### Progress on matching a set density among crystals of space group C2/m

We set out to find which of 12 crystals of space group C2/m has a density of 10.1 g/cm³, within 0.2 g/cm³, calculating the density with r2SCAN in the unnamed code for one candidate at a time.

We started from the known mean atomic mass of all candidates, given in the table below.

\begin{tabular}{lr}
\hline
candidate & mean atomic mass (u) \\
\hline
Y3Sc2GaN6 & 42.5 \\
LaInCu2O4 & 55.6 \\
AlInCu2O4 & 41.6 \\
Zn2SeS & 60.4 \\
Ta2Cl & 132.4 \\
HfTi5W2C8 & 55.1 \\
Hf3GeO8 & 61.3 \\
CoGe & 65.8 \\
Al2Ga2SiO8 & 26.9 \\
ZrHfTi2O8 & 41.1 \\
YAl4N5 & 26.7 \\
Lu2O3 & 79.6 \\
\hline
\end{tabular}

Earlier results for crystals of space group C2/m show that those with a higher mean atomic mass mostly also have a higher density, and this was used to guide the choice of candidates.

The first candidate was LaInCu2O4, whose density came out as 5.8 g/cm³. This is too low, so we turned next to a crystal with a higher mean atomic mass, namely Ta2Cl, whose mean atomic mass is 132.4 u. It gave 12.3 g/cm³. With the value above the target, we moved to Lu2O3, whose mean atomic mass of 79.6 u is lower, and found 10.2 g/cm³. The search therefore stopped with this crystal as the one being looked for.